# Search over biaxial strain in the (001) plane for a target volume per atom of CaTe (rock salt)

At which biaxial strain in the (001) plane does the volume per atom of CaTe (rock salt) reach 33.9 Å³, within 0.1 Å³? PET-OMat-S calculations in UPET 0.3.1 are used to find out. No settings other than -1, 0, +1 and +2 % can be run.

A first calculation at 0 % returns 32.8 Å³. The search moves to +2 %, because the value is too low and stretching a crystal usually gives it more volume. The result there is 33.8 Å³. This meets the target: at +2 % the value is 33.8 Å³, after two runs.